I looked for a crystal with a degree of spin polarisation near the Fermi level of 30.35 %, within 2.00 %, among 8 crystals of the WC type, working through them one at a time with PBE in GPAW. I should add that the structures used here had already been relaxed with PBEsol. The mean atomic mass was known beforehand for all candidates, and I have listed it in the table below.

| candidate | mean atomic mass (u) |
|---|---|
| FePt | 125.46 |
| CoAg | 83.40 |
| VC | 31.48 |
| HfV | 114.72 |
| FePd | 81.13 |
| CoRh | 80.92 |
| FeCo | 57.39 |
| CoCu | 61.24 |

Among crystals of the WC type, a higher mean atomic mass has mostly gone with a higher degree of spin polarisation near the Fermi level in earlier results, which helped decide which candidate to try.

To begin with I took CoAg, which gave 70.58 %. That is too high, so next I took a crystal with a lower mean atomic mass: FeCo, whose mean atomic mass is 57.39 u. It gave 9.00 %. A straight line through the last two results puts the target at a mean atomic mass of about 66.41 u. Of the crystals left, CoCu comes nearest, at 61.24 u, and it gave 65.55 %. The short answer is that we did not find it. Everything we have computed points to a mean atomic mass between 57.39 u and 61.24 u, and the rule guiding the search says the same, yet no remaining candidate sits in that interval. Across all three runs, the result that came closest was that of FeCo, with 9.00 %.